This section determines the biaxial strain in the (11-20) plane at which ZnSnO3 (R3c) has a maximum zone-centre phonon frequency without LO shift of 648.79 cm⁻¹, within 1.00 cm⁻¹, using PBEsol in the unnamed plane-wave code. Runs are restricted to 0, +1, +2 and +3 %, and no intermediate settings can be computed.

The search begins at 0 %, which gives 668.59 cm⁻¹.

Because the opening run already used the outermost setting and came out too high, the search could move in one direction only. The next run used +2 %, with the result 648.63 cm⁻¹. Since the result falls within the tolerance of the target, the search ends.